### Searching over the biaxial strain in the (111) plane to reach a target mean nearest-neighbour distance for CdSe (zinc blende)

For CdSe (zinc blende), we looked for the biaxial strain in the (111) plane at which the mean nearest-neighbour distance was 2.6497 Å, give or take 0.0004 Å. We ran PET-MAD-S 1.6+D3(BJ) in UPET at one setting after another. We could only run calculations at 0, +0.8, +1.6 and +2.4 %, so we limited the search to these settings.

Our first run was at 0 %. It gave 2.6411 Å. We were too low at this stage. Since stretching a crystal usually moves its atoms apart, we moved to +1.6 %, on the side that should correct this. That run gave 2.6471 Å. A straight line through the last two runs reached the target at about +2.29 %. The nearest setting available was +2.4 %, which gave 2.6497 Å. This was within the tolerance, so the search stopped here.